**A search of point defects in crystals that contain tungsten for a given change in volume per atom**

We seek, among 11 point defects in crystals that contain tungsten, a crystal whose change in volume per atom is 1.3 % to within 0.1 %. Each candidate is calculated in turn using PBE+D3(BJ) in VASP.

Values of distance to the site's neighbours for the candidates, known from earlier calculations, are given in the table.

| candidate | crystal structure | defect | mean distance to neighbours (Å) |
|---|---|---|---|
| W3MoSe3S5 | Cm | 10% P | 2.421 |
| WTeS | P-6m2 | Sb-doped, cell of 24 atoms | 2.776 |
| NbWMo2S8 | P3m1 | Sb-doped, cell of 36 atoms | 2.586 |
| W4Se7S | P3m1 | Bi-doped, cell of 36 atoms | 2.894 |
| WMoTeSe3 | P3m1 | Bi-doped, cell of 36 atoms | 2.879 |
| W3MoSe6S2 | P3m1 | 5.56% Sb | 2.759 |
| NbWSe3S | Pm | 16.7% Cl | 2.494 |
| WMoTeS3 | P3m1 | 8.33% Cl | 2.527 |
| WMoTe2Se2 | Imm2 | 25% P | 2.409 |
| W2SeS3 | P3m1 | 12.5% V | 2.360 |
| WMo3S8 | Pmm2 | Ta-doped, cell of 24 atoms | 2.429 |

For point defects in crystals that contain tungsten, earlier results indicate that the change in volume per atom is mostly larger where the distance to the site's neighbours is larger. The choice of candidates follows this trend.

1. The first candidate is Ta-doped WMo3S8. Its change in volume per atom comes out as 0.5 %.
2. The result is below target, so a larger distance to the site's neighbours is called for. WMoTeS3 with 8.33% Cl has 2.527 Å and comes out at 0.1 %.
3. WMoTeS3 with 8.33% Cl does not follow the expected trend, and its result lies further from the target. Factors other than the distance to the site's neighbours play a part. We continue. To bring the result up, we choose W3MoSe6S2 with 5.56% Sb, whose distance to the site's neighbours of 2.759 Å is larger. Its result is 0.6 %.
4. The result falls short of the target. We therefore choose Bi-doped W4Se7S, whose distance to the site's neighbours is larger (2.894 Å), and obtain 1.3 %.

The search therefore ends with this crystal.